**Finding the biaxial strain in the (0001) plane that gives Li2SbOF5 (P3_1) a chosen in-plane stress**

At which biaxial strain in the (0001) plane does the in-plane stress of Li2SbOF5 (P3_1) reach -0.61 GPa, within 0.10 GPa? Calculations with PBE in VASP answer this. Calculations are available only at the following settings: -1.6, -0.8, +0.8 and +1.6 %.

The first run, at -1.6 %, gives -1.42 GPa. The value so far is too low. Since more stretching needs more tensile stress, the next setting should lie on the side this indicates, so we try +0.8 %. It gives 0.59 GPa. A straight line through the last two runs reaches the target at about -0.63 %. The nearest available setting is -0.8 %, which gives -0.68 GPa. With this, the target of -0.61 GPa is met within the tolerance, and the search is complete.